Memo: strain along [001] under uniaxial stress needed to reach a target volume per atom for TaW3 (Ama2)

Question: at which strain along [001] under uniaxial stress does the volume per atom of TaW3 (Ama2) reach 16.92 Å³, within 0.01 Å³? Calculations with PBE in VASP are used to answer it. Runs are available only at 0, +0.75, +1.5 and +2.25 %.

A first calculation at 0 % returns 16.88 Å³. So far the value is too low, and stretching a crystal usually gives it more volume. On that basis +0.75 % is next. Outcome: 16.92 Å³. That is within tolerance of the target, so the search stops here.